To find which of 12 crystals that contain arsenic has a band gap of 1.521 eV within 0.050 eV, I calculated the band gap for one candidate at a time with G0W0@PBE in ABINIT. The crystal structures were relaxed beforehand with PBEsol, not with the method used for these values. The mean atomic mass of each candidate, known in advance, is listed here.

| candidate | structure | mean atomic mass (u) |
|---|---|---|
| KSr2AsI2 | P-6m2 | 91 |
| ZrCoAs | half-Heusler | 75 |
| Al2InAsP2 | P3m1 | 51 |
| Sr3SbAs | Pm-3m | 92 |
| GaInAsP | P3m1 | 73 |
| CaMg2As2 | P-3m1 | 48 |
| Al2AsP | P3m1 | 40 |
| CaMg2BiAs | P3m1 | 75 |
| AlBAs2 | P-4m2 | 47 |
| LiBeAs | P4/nmm | 30 |
| RbSr2AsBr2 | P-6m2 | 83 |
| TiCoAs | half-Heusler | 61 |

For crystals that contain arsenic, previous results suggest that the mean atomic mass and the band gap tend to move in opposite directions. So a candidate with a higher mean atomic mass is likely to have a smaller band gap.

First up is CaMg2As2, with a band gap of 2.043 eV. Too high. A higher mean atomic mass should help, so GaInAsP is next, with a mean atomic mass of 73 u, and it gives 0.815 eV. Drawing a straight line through the last two points, the target sits near a mean atomic mass of 59 u. The closest remaining crystal is TiCoAs, at 61 u, which gives 1.527 eV. So this crystal is the one, found after three runs.